To find which of 10 crystals of space group P-4m2 has a transverse speed of sound of 2.2 km/s, within 0.1 km/s, we run SevenNet-l3i5 calculations in SevenNet 0.13.0 on one candidate at a time. We start from the mean nearest-neighbour distance values of the candidates, which come from earlier calculations:

| candidate | mean nearest-neighbour distance (Å) |
|---|---|
| MnBeSe2 | 2.3587 |
| GaTlSb2 | 2.7721 |
| GaInSb2 | 2.7482 |
| LiInSe2 | 2.5854 |
| Cd2TeSe | 2.7490 |
| TiAlSb2 | 2.7093 |
| FeCoNi3Pd3 | 2.5678 |
| Ge3Sn | 2.5393 |
| Al2SbP | 2.4952 |
| Gd2O3 | 2.3174 |

In earlier results for crystals of space group P-4m2, the transverse speed of sound mostly falls as the mean nearest-neighbour distance rises, so a larger mean nearest-neighbour distance points to a lower transverse speed of sound. This guides our choice.

Starting with GaTlSb2, we get a transverse speed of sound of 1.3 km/s. Too low. We pick a crystal with a smaller mean nearest-neighbour distance, Al2SbP (2.4952 Å), and get 3.0 km/s. The last two results give a linear estimate of about 2.6255 Å for the mean nearest-neighbour distance. Of the remaining crystals, LiInSe2, at 2.5854 Å, is nearest, and it gives 1.8 km/s. A linear estimate from the last two results points to a mean nearest-neighbour distance near 2.5553 Å. The closest remaining candidate is FeCoNi3Pd3, at 2.5678 Å, which gives 2.4 km/s. The search ends here without a match. From the results so far and the search rule, the crystal we want should have a mean nearest-neighbour distance between 2.5678 Å and 2.5854 Å, but none of the untried candidates falls in that range. The closest result was that of FeCoNi3Pd3, at 2.4 km/s.